**On the choice of biaxial strain in the (0001) plane that gives TiAsCl (P3m1) a desired in-plane stress**

We ask what biaxial strain in the (0001) plane brings the in-plane stress of TiAsCl (P3m1) to -0.60 GPa, allowing a deviation of 0.10 GPa. The answer is sought through calculations with PBE+D3(BJ) in GPAW. It should be kept in mind that the available settings are restricted to -1, -0.5, +0.5 and +1 %, and no calculation can be performed between or beyond them.

At -1 %, the starting point, the result is -1.31 GPa. It is known that more stretching needs more tensile stress. With the current value too low, this fixes the side on which the search must continue, and the run with -0.5 % returned -0.64 GPa. This meets the target -0.60 GPa within the tolerance, which concludes the search after two runs.